At what biaxial strain in the (11-20) plane does Zn2CdS3 (P3m1) reach a density of 4.286 g/cm³, within 0.006 g/cm³? I addressed this with a series of Stillinger-Weber calculations in LAMMPS 22 Jul 2025. Calculations can be carried out only at the following settings: 0, +0.8, +1.6 and +2.4 %.

I began at 0 % and obtained 4.399 g/cm³. Given that stretching a crystal usually lowers its density, and that the value so far was too high, the appropriate next setting was +1.6 %. At this setting I found 4.319 g/cm³.

A straight line through the last two runs reaches the target at about +2.26 %. The nearest available setting is +2.4 %, which gave 4.284 g/cm³. This is close enough to 4.286 g/cm³ to fall within the tolerance, so no further runs were needed.